### Search among crystals of space group P4/nmm that contain fluorine for a crystal with a given maximum zone-centre phonon frequency without LO shift

The question is which of 12 crystals of space group P4/nmm that contain fluorine has a maximum zone-centre phonon frequency without LO shift of 355.95 cm⁻¹, within 5.00 cm⁻¹. I calculate the maximum zone-centre phonon frequency without LO shift for one candidate at a time with PBEsol in VASP. Known beforehand is the mean atomic mass of each candidate, as listed here:

| candidate | mean atomic mass (u) |
|---|---|
| SrBrF | 62.17 |
| BaIF | 94.41 |
| BaCuSF | 62.98 |
| SrCdF4 | 46.00 |
| SrZnPF | 50.74 |
| CaZnSbF | 61.55 |
| BaLiTeF | 72.72 |
| LaTeF | 95.17 |
| BaSrF4 | 50.16 |
| BaCdSbF | 97.62 |
| BaCdAsF | 85.92 |
| BaCuSeF | 74.71 |

Guide for the search: among crystals of space group P4/nmm that contain fluorine, earlier results show that a higher mean atomic mass mostly comes with a lower maximum zone-centre phonon frequency without LO shift.

1. I start with SrCdF4. Its maximum zone-centre phonon frequency without LO shift comes out as 385.65 cm⁻¹.
2. The last value is too high. I continue with CaZnSbF, whose mean atomic mass of 61.55 u is higher, and get 267.61 cm⁻¹.
3. The linear estimate points to a mean atomic mass of about 49.91 u. I take BaSrF4, whose mean atomic mass of 50.16 u is nearest among the remaining ones, and get 353.02 cm⁻¹.

With this crystal the target is met, and I end the search after three runs.